Picking one of the crystals that contain magnesium by its Young's modulus

Among 14 crystals that contain magnesium, I looked for one with a Young's modulus of 50 GPa to within 8 GPa. The calculations were done with MACE-MPA-0 in MACE, one candidate at a time.

We already have the volume per atom of each candidate from earlier calculations. I have listed them here:

| candidate | volume per atom (Å³) |
|---|---|
| Mg3Cd5O8 (Pm) | 15.0 |
| Mg3CoF8 (Cmmm) | 11.6 |
| MgSeO4 (Cmcm) | 12.8 |
| Mg4TiSiO8 (F-43m) | 10.3 |
| Mg2ZnCdS4 (Pm) | 23.1 |
| Mg2CdSnS4 (P4/mmm) | 20.8 |
| MgGa6Pd (P4/mmm) | 19.0 |
| MgCr4Te8 (R-3m) | 27.5 |
| MgGa6Fe6 (P6/mmm) | 14.1 |
| YMgNO (P4/mmm) | 12.7 |
| SrCaMg2O8 (P-1) | 12.0 |
| MgCdHg2Te3S (Pm) | 33.7 |
| MgHg4S5 (R3m) | 26.3 |
| BaMgS2 (R-3m) | 25.3 |

What helps here is that, for crystals that contain magnesium, earlier results show a larger volume per atom mostly going with a lower Young's modulus. I picked candidates on that basis. The first calculation, for Mg4TiSiO8, gave 228 GPa. Too high, so the search moved to a larger volume per atom. The next candidate, MgCr4Te8 with 27.5 Å³, gave 38 GPa. A straight line through the last two results puts the target at a volume per atom of about 26.4 Å³. Of the candidates left, MgHg4S5 comes nearest, at 26.3 Å³, and it gave 41 GPa. That is too low, so the next candidate has a smaller volume per atom: BaMgS2, with 25.3 Å³. It gave 54 GPa. That matches the target of 50 GPa within the tolerance, so this is the crystal I was looking for. It took four runs to find it.